Setting the density of states near the Fermi level of CrSbS3 (single layer) by variation of biaxial strain in its plane

Calculations with PBEsol, performed in GPAW, were used to establish at which biaxial strain in its plane the density of states near the Fermi level of CrSbS3 (single layer) came to 0.40 states/eV per atom within a tolerance of 0.01 states/eV per atom. Runs were possible only at the following settings: -2.4, -1.2, 0, +1.2 and +2.4 %.

The first run, at 0 %, gave 0.44 states/eV per atom. This was higher than the target. A single result did not show in which direction to move, so the calculation was repeated at +2.4 %, which gave 0.50 states/eV per atom. A straight line through the last two results reached the target at about -1.6 %. The nearest available setting was -1.2 %, which gave 0.40 states/eV per atom. This met the target of 0.40 states/eV per atom within the tolerance, and no further runs were made.